**Selection by band gap from crystals that contain oxygen**

The task in this entry is to find, among 8 crystals that contain oxygen, one whose band gap is 6.0 eV within 0.2 eV. Each candidate is calculated separately with PBE in GPAW. The structures used here had been relaxed beforehand with LDA, not with the method of the calculations themselves.

The table below gives the known mean atomic mass of all candidates.

| candidate | structure | mean atomic mass (u) |
|---|---|---|
| GaAgO2 | P3m1 | 52.4 |
| MgGeO3 | R-3 | 29.0 |
| AlGa2InO6 | R3 | 37.7 |
| SiO2 | P3_221 | 20.0 |
| Li2NbBiO6 | R-3 | 41.2 |
| TiIrRu2O8 | Cmm2 | 47.5 |
| ZrTiPb2O6 | P4mm | 64.9 |
| TiIrO4 | Cmmm | 50.7 |

I choose candidates with the help of earlier results for crystals that contain oxygen: in these, the mean atomic mass and the band gap mostly move in opposite directions, so a higher mean atomic mass points to a smaller band gap.

Beginning with AlGa2InO6, I get 3.0 eV.

Since the result lies below the target, I choose a candidate with a lower mean atomic mass. It is SiO2 (20.0 u), and the result is 6.0 eV.

The search is complete after two runs, since this is the crystal sought.